The aim was to identify, among 13 films that contain oxygen, a crystal whose ionisation energy is 7.3 eV to within 0.1 eV, with each candidate calculated in turn by PBEsol in VASP.

The mean nearest-neighbour distance of each candidate is known from earlier calculations and is listed in the following table.

| candidate | crystal structure | film | mean nearest-neighbour distance (Å) |
|---|---|---|---|
| MgCdO2(10-10) | R-3m | 3.6 Å | 2.0861 |
| LuNbO4(001) | P2/c | 5.2 Å | 1.9142 |
| ScAlMgO4(11-20) | R3m | 6.5 Å | 1.8871 |
| MgO(110) | rock salt | 10.4 Å | 2.0508 |
| Sc2O3(10-11) | R-3c | 8.8 Å | 1.9901 |
| HfWN2O2(010) | Pc | 10.1 Å | 1.9206 |
| ScGaO3(001) | Pnma | 7.5 Å | 1.9602 |
| Ag2O3(010) | Fdd2 | 6.4 Å | 1.9585 |
| Li2TaNbO6(010) | Amm2 | 6.6 Å | 1.8677 |
| Au2O3(010) | Fdd2 | 12.8 Å | 1.9711 |
| SnO2(100) | P4_2/mnm | 7.2 Å | 2.0308 |
| HfGeO4(010) | Cmmm | 6.6 Å | 1.9038 |
| CdSnO3(0001) | R-3 | 20.0 Å | 2.0913 |

In earlier results for films that contain oxygen, crystals with a larger mean nearest-neighbour distance mostly had a lower ionisation energy, which guides the selection here.

For the first candidate, Ag2O3(010), the calculation gives 6.6 eV.

With the result below the target, we turned to HfGeO4(010), whose mean nearest-neighbour distance of 1.9038 Å is smaller, and found 7.5 eV.

On a linear estimate from the two most recent results, the target corresponds to a mean nearest-neighbour distance near 1.9160 Å. The closest remaining candidate is LuNbO4(001), at 1.9142 Å. Its result is 7.3 eV.

Since this lies within the tolerance, this crystal is the one that was looked for, and three runs were needed in all.